Here is the question. Which of these 9 crystals that contain hafnium has a density of 7.910 g/cm³, within 0.100 g/cm³? We calculate the density one candidate at a time, with LDA in VASP 6.6.1. For each candidate, the mean atomic mass is already known. Here it is:

| candidate | structure | mean atomic mass (u) |
|---|---|---|
| HfMoN2 | P-6m2 | 75.6 |
| Hf2SiGeO8 | C2/m | 48.8 |
| HfSi2O6 | C222 | 36.7 |
| LuHf2NbO8 | Cmm2 | 62.7 |
| Hf3SiO8 | Immm | 57.6 |
| Hf2Ge2SeS | P4mm | 102.2 |
| HfTa2NbSi4 | Pmm2 | 93.2 |
| HfSe2 | CdI2 type | 112.1 |
| HfTiGe2O8 | Immm | 41.6 |

Among crystals that contain hafnium, earlier results link the two properties. A higher mean atomic mass mostly comes with a higher density. That guides the next choice.

We calculate HfMoN2 first and get 12.123 g/cm³. The result is too high, so the next mean atomic mass should be lower. HfSi2O6 has 36.7 u. It gives 3.661 g/cm³. The last two results define a straight line. That line reaches the target near a mean atomic mass of 56.2 u. So we take Hf3SiO8, at 57.6 u, and get 8.744 g/cm³. A linear estimate from the last two points says the mean atomic mass should be about 54.2 u. The closest remaining candidate is Hf2SiGeO8, with 48.8 u. Its result is 7.875 g/cm³. This meets 7.910 g/cm³ within the tolerance. So the search has found its crystal.